Out of 16 crystals of four elements, the aim was to find one with a formation energy of −1.7086 eV/atom, allowing 0.1000 eV/atom. Candidates were calculated one after another with r2SCAN in VASP 6.6.1. Earlier calculations had given the mean nearest-neighbour distance for every candidate. These values are collected in the following table.

```
candidate    structure  mean nearest-neighbour distance (Å)
BaNbNO2           P4mm                               2.1052
GaIn6As6N          R3m                               2.5189
Nb2GaInO8           P2                               1.9354
ZrHf2CN2          P3m1                               2.2529
Al2Ga2SbP3        Amm2                               2.4029
Al3InAsN3           Pm                               1.9788
MgCdS2O8          Amm2                               1.5814
Al2Ni2Cu3Ag       Pmm2                               2.5321
NaLi2LaSb2       P-3m1                               2.9338
Hf2VNiSi4           Pm                               2.4317
Ge3Sb2Te3S3         Cm                               2.5571
Sr3HfGeO7         I4mm                               2.1010
Mg2Cu2SnSb      Pmn2_1                               2.6585
Li2HgSiTe4       I-42m                               2.6189
In5SbAs3P           Cm                               2.6312
HfTiSnN3          I4mm                               2.2037
```

The choice was guided by earlier results for crystals of four elements: among them, a larger mean nearest-neighbour distance mostly came with a higher formation energy.

For the first candidate, MgCdS2O8, the calculation gave −1.8289 eV/atom. The last value fell short of the target, so Nb2GaInO8, with its larger mean nearest-neighbour distance of 1.9354 Å, was calculated next, giving −2.5703 eV/atom. For Nb2GaInO8, the result went the wrong way despite the rule of thumb. Clearly mean nearest-neighbour distance was not all that mattered, and the search continued. Since the value was below the target, the search moved to a larger mean nearest-neighbour distance with ZrHf2CN2, at 2.2529 Å, which gave −1.7550 eV/atom. The result was within the tolerance of the target, which identified this crystal as the one sought.